### Search for the pressure that sets the lattice parameter c of H5C5N3O (P-1)

We determine, with vdW-DF3-opt1 calculations in Quantum ESPRESSO 7.5, the pressure that brings the lattice parameter c of H5C5N3O (P-1) to 9.316 Å within 0.040 Å. The available settings are limited to 0, 2, 4, 6 and 8 GPa.

The search begins at 0 GPa, with a result of 9.656 Å. The value so far is too high. Since pressure usually shortens the lattice parameters, the next setting is 4 GPa, which gives 9.148 Å. A straight line through the last two runs reaches the target at about 2.7 GPa. The nearest available setting is 2 GPa, which gives 9.339 Å. This meets the target of 9.316 Å within the tolerance, and no further runs are needed.

Below, the runs described in this section are listed in the order of execution.

| pressure (GPa) | c (Å) |
|---|---|
| 0 | 9.656 |
| 4 | 9.148 |
| 2 | 9.339 |